Selecting one of the crystals that contain aluminium by its bulk modulus

The question here is which of 13 crystals that contain aluminium has a bulk modulus of 128.2 GPa, to within 6.0 GPa. I calculated the bulk modulus of the candidates one after another with PBE, using VASP.

The following table gives the previously calculated formation energy for each candidate.

```
candidate      structure  formation energy (eV/atom)
Al4SbAsP2           Pmm2                     −0.4313
Al3CuPt             P3m1                     −0.6015
Al2GaIn2Sb5          R3m                     −0.1262
AlIn2Sb3            P3m1                     −0.1231
AlCo3C             Pm-3m                     −0.2551
LaAl2        cubic Laves                     −0.5053
Sc2AlInN4           P2/m                     −1.0616
AlInBiAs            Pmm2                     −0.1021
Al2CdTe4          spinel                     −0.3897
Al3SbAsP            P3m1                     −0.3661
Al2CuAg             P2/m                     −0.0525
LaLuAl2O6          I-42m                     −3.2827
AlGa2P2N            P3m1                     −0.3885
```

Earlier results for crystals that contain aluminium show that those with a higher formation energy mostly have a lower bulk modulus. I used this trend to guide the choice of candidates. I began with AlIn2Sb3 and found a bulk modulus of 40.4 GPa. The result lies below the target, which calls for a lower formation energy. I took Sc2AlInN4, at −1.0616 eV/atom, and its calculation gave 197.0 GPa. A linear estimate from the last two results places the target near a formation energy of −0.6493 eV/atom. The nearest remaining candidate is Al3CuPt, with −0.6015 eV/atom, which gave 124.3 GPa. This matches the target of 128.2 GPa within the tolerance, so the search ended here after three runs.